Locating the strain along [001] under uniaxial stress that sets the transverse strain of Fe2MoB4 (Immm)

Calculations with PBEsol in VASP were used to find the strain along [001] under uniaxial stress at which Fe2MoB4 (Immm) has a transverse strain of 0.28 %, within 0.04 %. The accessible settings are restricted to -1.5, -0.75, +0.75 and +1.5 %.

We started at +0.75 % and obtained −0.20 %. So far the result is too low. It is known that a crystal that is stretched in one direction usually shrinks across it. The search therefore moves to −0.75 %. There the value is 0.20 %. The direction was right, but the step too small. We therefore continued to −1.5 % and obtained 0.41 %. No available setting meets the tolerance. The results for −1.5 % and −0.75 %, two adjacent settings, lie on either side of 0.28 %. The better of these is −0.75 %, giving 0.20 %. Interpolating linearly between them, the target would be reached at about −1.04 %.

The table below lists all runs described above in the order in which they were performed.

```
strain (%)  transverse strain (%)
0.75                        −0.20
−0.75                        0.20
−1.5                         0.41
```